The question here is which of 12 crystals that contain germanium has a longitudinal speed of sound of 5.95 km/s, within 0.10 km/s. The longitudinal speed of sound is calculated with MACE-MPA-0 in MACE, for one candidate at a time.

Earlier calculations provide the volume per atom for every candidate, as collected below.

```
candidate       structure  volume per atom (Å³)
Hg2GePbO6             R-3                  13.0
MgZnGeO4       I2_12_12_1                  12.6
NiPt2Ge2             Amm2                  15.4
Ge3Sn9O16            C222                  15.7
Ge3C                P-4m2                  16.9
NiPtSiGe           P2_1/m                  14.6
GeSeS          I2_12_12_1                  26.9
GeSnO4               Pmmm                  11.2
PdPtIr2Si2Ge2          Pm                  15.5
Ni4Si3Ge               R3                  11.7
SiGe7Sn2C10            C2                  12.9
HfWSiGe              Pmmm                  16.4
```

Earlier results for crystals that contain germanium show that those with a larger volume per atom mostly have a lower longitudinal speed of sound. This guides the choice among the candidates.

The first candidate is PdPtIr2Si2Ge2, whose longitudinal speed of sound comes out as 4.72 km/s.

Being too low, this points towards a smaller volume per atom. The candidate GeSnO4, with a volume per atom of 11.2 Å³, gives 7.13 km/s.

Joining the last two results by a straight line suggests a volume per atom of about 13.3 Å³ for the target. Among the crystals not yet calculated, Hg2GePbO6, with 13.0 Å³, lies nearest, and its result is 4.69 km/s.

The last two results, read as a straight line, place the target at a volume per atom of about 12.1 Å³. This points to Ni4Si3Ge, the nearest of the remaining candidates at 11.7 Å³, which gives 5.96 km/s.

This meets the target 5.95 km/s within the tolerance, and the search among the crystals concludes after four runs.